### Fermi velocity across crystals of two elements: finding a match to the target

Out of 11 crystals of two elements, which one has a Fermi velocity of 5.137 ×10⁵ m/s within 0.300 ×10⁵ m/s? Candidates are calculated one at a time with LDA in FLEUR to answer this. The crystal structures were relaxed beforehand with PBE+D3(BJ). For all candidates the mean atomic mass is known in advance, as shown in the following table.

| candidate | structure | mean atomic mass (u) |
|---|---|---|
| PtPb2 | P-3m1 | 203.2 |
| TiCl2 | CdI2 type | 39.6 |
| GeC | rock salt | 42.3 |
| PtAs2 | P-3m1 | 115.0 |
| PdBi2 | I4/mmm | 174.8 |
| NiTe2 | CdI2 type | 104.6 |
| GaN | WC type | 41.9 |
| GaS | P6_3/mmc | 50.9 |
| RuS2 | CdI2 type | 55.1 |
| CuSe | rock salt | 71.3 |
| TaSe2 | R-3m | 113.0 |

The choice of candidates is guided by earlier results for crystals of two elements, in which a higher mean atomic mass has mostly gone together with a higher Fermi velocity.

The first candidate is GeC, and its Fermi velocity comes out at 6.910 ×10⁵ m/s. Being too high, this calls for a candidate with a mean atomic mass that is lower. TiCl2, at 39.6 u, gives 2.722 ×10⁵ m/s. The value falls short, so the next choice is GaN, whose mean atomic mass of 41.9 u is higher. Its result is 4.949 ×10⁵ m/s. That matches the target of 5.137 ×10⁵ m/s, and the search ends after three runs.